### The share of In replaced by Al at which In2AsP (Pmn2_1) reaches a target volume per atom

The aim was to find the share of In replaced by Al that brings the volume per atom of In2AsP (Pmn2_1) to 24.1 Å³, within 0.3 Å³. The calculations used PBEsol in VASP. No setting other than 0, 25, 50, 75 and 100 % is accessible to the calculations.

At 0 %, the first calculation gave 26.8 Å³.

The search began at an extreme setting. That run gave a value above the target. All remaining candidates therefore lie on one side. The next run, at 25 %, gives 25.3 Å³.

A straight line through the last two runs reaches the target at about 45 %. The nearest available setting is 50 %, which gave 24.0 Å³.

This lies within the tolerance of the target value. No further runs are needed.